**Which of the crystals that contain magnesium has the wanted minimum direct gap**

The search covers 11 crystals that contain magnesium. The goal is a minimum direct gap of 4.87 eV, within 0.20 eV. Each candidate is calculated in turn with G0W0@PBE in VASP 6.6.1. The crystal structures used here were relaxed beforehand with PBEsol.

For all candidates the mean atomic mass is known in advance.

| candidate | structure | mean atomic mass (u) |
|---|---|---|
| SrMgO4 | I422 | 29 |
| MgTiBi2O6 | R-3 | 59 |
| MgO | rock salt | 20 |
| MgSnO3 | R3c | 38 |
| Mg3NF3 | Pm-3m | 21 |
| MgSnN2 | R-3m | 43 |
| MgZnGe2O6 | R3 | 33 |
| Na4Mg2SeS3 | Fmm2 | 32 |
| KMgAs | P6_3mc | 46 |
| MgSiSbN | P3m1 | 47 |
| MgHgS2 | P6_3mc | 72 |

The candidates are crystals that contain magnesium. In earlier results for such crystals, a higher mean atomic mass mostly went with a smaller minimum direct gap. This rule guides the search.

The search starts with MgSnN2, whose minimum direct gap is 3.07 eV.

The result lies below the target. Next is SrMgO4, with a lower mean atomic mass of 29 u. It gives 4.95 eV.

This crystal matches the target. The search ends after two runs.